### Biaxial strain in the (010) plane that gives BN (Fmm2) the wanted minimum direct gap

The goal is a minimum direct gap of 6.32 eV for BN (Fmm2), within 0.03 eV. The setting varied is the biaxial strain in the (010) plane. Calculations use G0W0@PBE in VASP 6.6.1. Before these calculations, the structures had been relaxed with rev-vdW-DF2. Calculations are restricted to the settings -2.4, -1.2, 0, +1.2 and +2.4 %.

The first run is at 0 %. It gives 6.22 eV.

Since the value is too low, the setting has to change. Which way to change it is unknown after one run. The run at −1.2 % gives 6.34 eV.

This value lies within the tolerance. The search is complete after two runs.

Interpolation gives about −1.00 % as the setting for exactly 6.32 eV.